The question is which of 12 crystals that contain silicon has a longitudinal speed of sound of 6.855 km/s, within 0.100 km/s. The longitudinal speed of sound is calculated for one candidate at a time, with MACE-MPA-0 in MACE 0.3.16.

We know the mean atomic mass of each candidate in advance. The table shows these values.

\begin{tabular}{lr}
\hline
candidate & mean atomic mass (u) \\
\hline
Al2SiO5 (Cmcm) & 20.3 \\
Ta4CoNi3Si4 (Pm) & 89.3 \\
Ta2Si3C5 (R3m) & 50.6 \\
TiTaSi2Ge2 (F222) & 71.7 \\
Hf2Ti4SiGeO16 (I222) & 37.7 \\
CdSiO3 (R-3c) & 37.7 \\
V2Ni6Si3Ge (P3m1) & 50.9 \\
Ti2SiGeO8 (C2) & 27.0 \\
FeNiSi4 (R-3m) & 37.8 \\
Pd3Pt3Si2Ge (P-6) & 114.8 \\
CdSiTeC (P3m1) & 70.0 \\
NiPt7Si5Ge3 (Pm) & 111.4 \\
\hline
\end{tabular}

Within crystals that contain silicon, crystals with a higher mean atomic mass mostly show a lower longitudinal speed of sound. This comes from earlier results. It guides which candidate we try.

The search begins with Ta2Si3C5, which gives 5.797 km/s. The result is too low. The search moves to a lower mean atomic mass. The next candidate is Hf2Ti4SiGeO16, at 37.7 u. It yields 6.919 km/s. This crystal meets the target within the tolerance. No further candidates are needed.